Task: find the share of Se replaced by Te at which the density of states near the Fermi level of Hf2Sn2Se5S3 (Pm) reaches 0.22 states/eV per atom, within 0.01 states/eV per atom. Calculations with revPBE in SIESTA 5.4.2 answer this. All crystals were relaxed with r2SCAN+D3(BJ) first. Runs are possible only at 20, 60, 80 and 100 %.

Starting at 20 % yields 0.19 states/eV per atom. Run one took an extreme setting and fell short. Settings on one side are all that is left. Trying 80 % gives 0.28 states/eV per atom. With the target bracketed by 20 % and 80 %, 60 % is tried next. Result: 0.22 states/eV per atom. With 0.22 states/eV per atom, the run at 60 % meets the target. This took three runs in all.